Task: find the pressure at which the maximum zone-centre phonon frequency without LO shift of CdBr2 (R-3m) reaches 161.8 cm⁻¹, within 0.7 cm⁻¹. Calculations with PBE+D3(BJ) in VASP answer this. Calculations can be set up at 0, 1, 2 and 4 GPa and at no other settings.

At 0 GPa, the result is 160.0 cm⁻¹. The opening run at the end of the available range fell short of the target. With one side excluded, 1 GPa is tried next. It gives 162.3 cm⁻¹. The target is met within the tolerance, which ends the search. The interpolated setting for exactly 161.8 cm⁻¹ is about 0.78 GPa.